**Dependence of the volume per atom of BN (P6_3/mmc) on strain along [1-100] under uniaxial stress**

The strain along [1-100] under uniaxial stress required for the volume per atom of BN (P6_3/mmc) to reach 8.935 Å³, within a tolerance of 0.006 Å³, is located by a series of rev-vdW-DF2 runs in VASP. Only the settings 0, +0.5, +1 and +1.5 % were accessible to the calculations.

The first run, at +1.5 %, gives 9.046 Å³. Because stretching a crystal usually gives it more volume and the current value was too high, +0.5 % was chosen for the next run, giving 8.968 Å³. A linear estimate from the last two runs places the target near +0.08 %, so the closest available setting, 0 %, is used next and yields 8.931 Å³. This result is within the tolerance, so the search was concluded.